A target minimum direct gap among crystals that contain oxygen

A minimum direct gap of 2.0 eV, within 0.1 eV, is wanted from one of 11 crystals that contain oxygen. Calculations with HSE06@PBE in GPAW test the candidates one after another. All crystal structures had been relaxed with PBEsol before these calculations.

The mean atomic mass is already known for each candidate.

<table>
<tr><th>candidate</th><th>structure</th><th>mean atomic mass (u)</th></tr>
<tr><td>Na2Li2I2O</td><td>I4/mmm</td><td>47</td></tr>
<tr><td>Ca2LiReO6</td><td>Fm-3m</td><td>37</td></tr>
<tr><td>Bi2SO2</td><td>P-3m1</td><td>96</td></tr>
<tr><td>TaO2F</td><td>P4/mmm</td><td>58</td></tr>
<tr><td>ZrGeO4</td><td>I-4m2</td><td>38</td></tr>
<tr><td>KSbO2</td><td>R-3m</td><td>48</td></tr>
<tr><td>KIO3</td><td>P2_1/m</td><td>43</td></tr>
<tr><td>TaAlO4</td><td>C2/c</td><td>45</td></tr>
<tr><td>RbIO3</td><td>R3m</td><td>52</td></tr>
<tr><td>SiGePb2O8</td><td>P-4m2</td><td>54</td></tr>
<tr><td>ZrSeO</td><td>P-4m2</td><td>62</td></tr>
</table>

A guide for crystals that contain oxygen: when the mean atomic mass is higher, the minimum direct gap is mostly smaller. Earlier results show this.

We start with RbIO3, which gives 3.4 eV.

Since the value is too high, the next candidate has a higher mean atomic mass. That is ZrSeO, with 62 u. Its result is 1.9 eV.

That matches the target of 2.0 eV. The search ends here.